**Log: electron affinity of Al2O3 (R-3c) as a function of thickness of a film with (0001) faces**

Question for this entry: at which thickness of a film with (0001) faces does the electron affinity of Al2O3 (R-3c) come to 1.68 eV (within 0.02 eV)? I answer it with PBE runs in CP2K 2026.2. For this, I am restricted to runs at 6.5, 8.7, 10.8 and 13 Å.

At 13 Å the result is 1.57 eV. My starting point was already at the end of the range, and the result there was too low. That leaves only one direction to go, so the next run was 10.8 Å, which gave 1.60 eV. Right direction, not far enough. Next is 8.7 Å, further on, which gives 1.67 eV. Good enough: the result is within tolerance, and I made three runs in total.